MgCuBi (half-Heusler): the biaxial strain in the (110) plane for a given Fermi velocity

The question is which biaxial strain in the (110) plane brings the Fermi velocity of MgCuBi (half-Heusler) to 7.431 ×10⁵ m/s within 0.010 ×10⁵ m/s. It is answered by runs with revPBE in Elk 10.4.9. Before these calculations, all crystal structures had been relaxed with PBEsol. The available settings are limited to 0, +0.75, +1.5 and +2.25 %.

The first run, at 0 %, gives 7.696 ×10⁵ m/s. The first run used a setting at one end of the range. Its value was too high. Only settings on one side remain. The next run uses +1.5 %. It gives 7.516 ×10⁵ m/s. A linear estimate from the last two runs puts the target at about +2.21 %. The closest setting on offer is +2.25 %. It gives 7.427 ×10⁵ m/s. This lies within the tolerance. The search ends after three runs.